The aim is to find, among 11 crystals that contain silver, one with a formation energy of -0.252 eV/atom ± 0.050 eV/atom. Candidates are calculated one by one with PBEsol in VASP. For each candidate, the volume per atom from earlier calculations is shown in the table.

```
candidate	volume per atom (Å³)
Ba2LaAg3O6 (P4/mmm)	17.237
In2AgAuS4 (I-4)	23.701
Ag2Au3Pt5 (P1)	15.845
Ag2PdSn (Pmn2_1)	17.152
Ag2PdSn (F-43m)	17.164
NbCoAgRu (Pmmm)	14.079
LiAg2Bi (Heusler)	19.654
Sc2CuAgS4 (I-4)	21.663
In4Ag3 (Amm2)	21.058
Ni4CuAgSn2 (P4/mmm)	13.475
AgPdSnSb (P3m1)	21.396
```

The choice is guided by earlier results for crystals that contain silver. In these, the formation energy is mostly lower where the volume per atom is larger.

First candidate: In2AgAuS4. Result: -0.358 eV/atom. Too low. Next is Sc2CuAgS4, whose volume per atom is smaller at 21.663 Å³. The result is -1.135 eV/atom. Contrary to the rule of thumb, the result for Sc2CuAgS4 moved away from the target. The volume per atom is not the only factor here. We go on. To bring the value up, a crystal with a smaller volume per atom is chosen. This is Ag2Au3Pt5 (15.845 Å³), which gives 0.038 eV/atom. A straight line through the last two results puts the target at a volume per atom of about 17.283 Å³. Of those left, Ba2LaAg3O6 is nearest, with 17.237 Å³. It gives -1.688 eV/atom. Linear estimate: a volume per atom of about 16.079 Å³. Nearest candidate left: Ag2PdSn (Pmn2_1), with 17.152 Å³. Result: -0.216 eV/atom. This meets the target of -0.252 eV/atom. The search ends here.